# A wanted transverse speed of sound among crystals that contain lanthanum

Among 12 crystals that contain lanthanum, which one comes to a transverse speed of sound of 2.44 km/s, within 0.05 km/s? To find out, PET-OMAD-S calculations are run in UPET, one crystal at a time. Earlier calculations give the following values of volume per atom for the candidates.

```
candidate,structure,volume per atom (Å³)
LaYRu4Si4,Cmmm,16.76
LaAlSi,I4_1md,22.25
La4TeS3,Pm-3m,26.99
SrLa,P4/mmm,41.32
RbLaO2,R-3m,19.21
La2PTe,P4/mmm,29.85
LaGa2,P6/mmm,22.98
LaIn3,Cu3Au type,25.98
LaYS2,P4/mmm,22.55
LaZn5,P6/mmm,17.35
La4SeSO4,C2/m,19.95
LaSc2S4I,P4/mmm,29.95
```

The choice is guided by a trend seen earlier for crystals that contain lanthanum. Those with a larger volume per atom mostly show a lower transverse speed of sound. For LaAlSi, the first candidate, the result is 3.03 km/s. Above the target. Next is LaSc2S4I, with a volume per atom of 29.95 Å³, which is larger. The calculation gives 1.95 km/s. A linear estimate through the last two points gives a volume per atom of about 26.46 Å³. The remaining crystal closest to that is LaIn3, at 25.98 Å³. It comes out at 1.88 km/s. For LaIn3 the value went the wrong way. This shows that volume per atom is only a rough guide, and the search continues. Since the value lies below the target, we take LaYS2, whose volume per atom is smaller at 22.55 Å³. Its result is 2.50 km/s. The linear estimate from the last two results is a volume per atom of about 22.88 Å³. The closest remaining candidate is LaGa2 (22.98 Å³). It gives 2.43 km/s. This crystal is the one that was looked for, so the search stops here.